**Finding the strain along [001] under uniaxial stress that gives BaZr2PbO6 (Pmm2) a target minimum direct gap**

We want the minimum direct gap of BaZr2PbO6 (Pmm2) to come to 3.640 eV, give or take 0.007 eV, and we look for the strain along [001] under uniaxial stress that does this. Each run is an LDA calculation in GPAW 26.7.0. We can only run the calculation at the following settings: -1.5, 0, +1.5 and +3 %.

We start at 0 % and obtain 3.607 eV. That is too low, and from a single run we cannot tell which way to go. A second run at -1.5 % gives 3.540 eV. That moved us away from the target. The next run is at +3 %, on the other side, and gives 3.685 eV. Drawing a straight line through the last two points, we expect the target at about +1.6 %. At +1.5 %, the nearest setting we can use, the result is 3.640 eV. This is close enough to 3.640 eV, so the search is complete after four runs.